The task is to find, among 11 crystals that contain palladium, one with a volume per atom within 0.300 Å³ of 14.523 Å³. Each candidate requires a separate PBEsol calculation in VASP 6.6.1.

For every candidate the mean atomic mass is available in advance:

| candidate | structure | mean atomic mass (u) |
|---|---|---|
| Li2PdSb | F-43m | 61 |
| TiPdSi2 | P2_1/m | 53 |
| HgPdS2 | P3m1 | 93 |
| In3Au2Pd | P3m1 | 141 |
| Co2Pd4Si3 | Amm2 | 70 |
| Au3Pd2 | C2/m | 161 |
| TiPdGe | P-62m | 76 |
| YbPd4Pt | Cmmm | 132 |
| Pd2SeO | Fmmm | 77 |
| PdPtI4 | Pc | 135 |
| ZrPd3 | Cu3Au type | 103 |

For crystals that contain palladium, earlier results indicate that the volume per atom is mostly larger where the mean atomic mass is higher. The search uses this as a guide.

Calculation begins with ZrPd3, which gives 15.627 Å³. The result exceeds the target. The next candidate has a lower mean atomic mass: HgPdS2 (93 u), giving 19.866 Å³. The result for HgPdS2 does not follow the rule of thumb and moves away from the target. The mean atomic mass alone does not govern the outcome. The search continues. Since the value lies above the target, TiPdSi2 is chosen for its lower mean atomic mass of 53 u. It yields 14.685 Å³. This is the crystal sought. The search is complete after three runs.